PET-MAD-S 1.6 calculations in UPET 0.3.1, one candidate at a time, are used to find which of 9 crystals that contain lead reaches a maximum zone-centre phonon frequency without LO shift of 145.63 cm⁻¹ within 10.00 cm⁻¹.

From earlier calculations, the candidates have the following volumes per atom:

| candidate | volume per atom (Å³) |
|---|---|
| Si7Pb3 (R3m) | 26.0 |
| Ru2Pb3 (P-4c2) | 21.2 |
| SnPb2TeS2 (P3m1) | 28.7 |
| Ge5Pb4C (R3m) | 28.1 |
| CsPbIBr2 (Amm2) | 44.7 |
| CdPb3Te3S (Pmm2) | 40.9 |
| KPbIBrCl (Pmmm) | 42.1 |
| ZnPb3Se4 (R-3m) | 26.5 |
| Ge3Pb (P6_3mc) | 27.6 |

Earlier results show that crystals that contain lead with a larger volume per atom mostly have a lower maximum zone-centre phonon frequency without LO shift. The selection follows this trend. We start with CdPb3Te3S, whose maximum zone-centre phonon frequency without LO shift comes out as 207.08 cm⁻¹. The result exceeds the target. Next is CsPbIBr2, with a larger volume per atom of 44.7 Å³, which yields 92.48 cm⁻¹. From a straight line through the last two points, the target lies at a volume per atom near 42.9 Å³. We calculate KPbIBrCl (42.1 Å³) and obtain 145.45 cm⁻¹. This is the crystal sought, found after three runs.